Using CP2K with PBE, we search for the pressure at which Ni2PtSi2Ge (Pmm2) reaches a lattice parameter a of 3.209 Å, within 0.006 Å. Calculations are available only at the following settings: 0, 4, 8 and 16 GPa.

At 0 GPa, the first calculation gives 3.276 Å. The value so far is too high. Since pressure usually shortens the lattice parameters, the next setting should lie on the side this indicates, so we try 4 GPa. It gives 3.239 Å. If we draw a straight line through the last two results, it meets the target near 7.2 GPa. We run at 8 GPa, the closest setting available, and obtain 3.206 Å. The result lies within the tolerance, so no further runs are needed.